## Finding the strain along the line at right angles to a shortest lattice vector under uniaxial stress that gives C (single layer) a set maximum zone-centre phonon frequency without LO shift

Task: find the strain along the line at right angles to a shortest lattice vector under uniaxial stress at which the maximum zone-centre phonon frequency without LO shift of C (single layer) reaches 1555 cm⁻¹ within 3 cm⁻¹, using PBE calculations in CP2K 2026.2. The search is restricted to the settings 0, +1.2, +2.4 and +4.8 %.

The run at +2.4 % comes out at 1540 cm⁻¹. Too low, so a probe at +4.8 % follows and gives 1502 cm⁻¹.

A linear estimate puts the target at about +1.5 %, so +1.2 % is next and gives 1555 cm⁻¹. This matches 1555 cm⁻¹ within the tolerance. The search ends after three runs.